For ZnSnO3 (C2/m), the goal is a volume per atom of 12.677 Å³ within 0.010 Å³, and the strain along [010] under uniaxial stress that gives it is sought through PET-OMat-S calculations in UPET. The available settings were limited to -2, -1, 0, +1 and +2 %.

At 0 %, the first run yields 12.789 Å³.

The value so far is too high. Since stretching a crystal usually gives it more volume, the next setting is -2 %, which gives 12.682 Å³.

With this value inside the tolerance, the search stops after two runs.